A search over biaxial strain in the (010) plane for the wanted volume per atom of W3MoTe4Se4 (Pmm2)

Take W3MoTe4Se4 (Pmm2). We change its biaxial strain in the (010) plane until the volume per atom is 22.68 Å³, within 0.08 Å³. The calculations are PBE+D3(BJ), done in VASP 6.6.1. Nothing between the listed points is computed. The available settings are -1.5, 0, +1.5 and +3 %.

The search begins at 0 %, which gives 22.22 Å³. Right now we are too low. From physics, stretching a crystal usually gives it more volume. So the next run should use +1.5 %. That run gives 22.73 Å³.

This meets the target 22.68 Å³ within the tolerance. No more runs are needed. Interpolating between the runs, exactly 22.68 Å³ would come at about +1.35 %.